Which of 11 films that contain germanium has an ionisation energy of 4.857 eV, within 0.100 eV? To find out, we calculate the ionisation energy with PBEsol in Quantum ESPRESSO for one candidate after another. The table below lists the band gap of each candidate, taken from earlier calculations.

<table>
<tr><th>candidate</th><th>crystal structure</th><th>film</th><th>band gap (eV)</th></tr>
<tr><td>Si3Ge4C(010)</td><td>Cm</td><td>3.8 Å</td><td>0.48</td></tr>
<tr><td>ZrGeO4(010)</td><td>Cmmm</td><td>6.7 Å</td><td>1.87</td></tr>
<tr><td>Ge3SnTe4(010)</td><td>Cm</td><td>6.3 Å</td><td>0.30</td></tr>
<tr><td>SiGe(110)</td><td>zinc blende</td><td>11.7 Å, H-capped</td><td>0.88</td></tr>
<tr><td>Ge4TeSeS2(010)</td><td>Cm</td><td>5.9 Å</td><td>0.58</td></tr>
<tr><td>Ge2SnTe2Se(010)</td><td>Cm</td><td>8.3 Å</td><td>0.30</td></tr>
<tr><td>GeSnPbC(11-20)</td><td>P3m1</td><td>4.0 Å</td><td>0.43</td></tr>
<tr><td>ZnGeN2(010)</td><td>P2_1/c</td><td>9.6 Å</td><td>1.53</td></tr>
<tr><td>GeSe(11-20)</td><td>R3m</td><td>3.9 Å</td><td>0.97</td></tr>
<tr><td>TiGeO4(100)</td><td>Cmmm</td><td>9.6 Å</td><td>1.12</td></tr>
<tr><td>Si4GeSn(010)</td><td>Cm</td><td>4.0 Å, H-capped</td><td>1.95</td></tr>
</table>

We rely on a trend seen in earlier results for films that contain germanium. Those with a larger band gap mostly have a higher ionisation energy.

For the first candidate, Si4GeSn(010), the ionisation energy comes out as 4.997 eV. Since the result exceeds the target, the next choice is ZrGeO4(010), whose band gap of 1.87 eV is smaller. It yields 7.547 eV. ZrGeO4(010) moves the result away from the target, against what its band gap would suggest. The search continues with this in mind. Since the result exceeds the target, the next choice is Si3Ge4C(010), whose band gap of 0.48 eV is smaller. It yields 4.955 eV. Si3Ge4C(010) meets the target with 4.955 eV. The search took three runs.